At which pressure does the mean nearest-neighbour distance of Ti4O5 (I4/m) reach 2.0367 Å, within 0.0020 Å? Calculations with PBE in Quantum ESPRESSO are used to answer this question. Calculations are available only at the following settings: 0, 3, 6 and 12 GPa.

The search begins at 0 GPa, where the result is 2.0460 Å. It is well established that pressure usually brings the atoms closer together. As the current result was too high, the setting 3 GPa was the sensible next choice, and it returned 2.0372 Å. The value is acceptably close to 2.0367 Å, and no further runs are required.